The aim is to find the thickness of a film with (11-20) faces at which ZrZnN2 (P3m1) has a mean nearest-neighbour distance of 1.9458 Å, to within 0.0020 Å. Calculations use HSE06 in the unnamed code. Only the settings 4.9, 6.5, 8.2 and 9.8 Å can be computed, and the search is restricted to them.

A first run at 8.2 Å yields 1.9695 Å. The first value is too high, and one point gives no direction. The run at 9.8 Å returns 1.9735 Å. Since the last step moved away from the target, we try 6.5 Å on the other side. The result is 1.9455 Å. The result is close enough to 1.9458 Å, and no further runs are needed.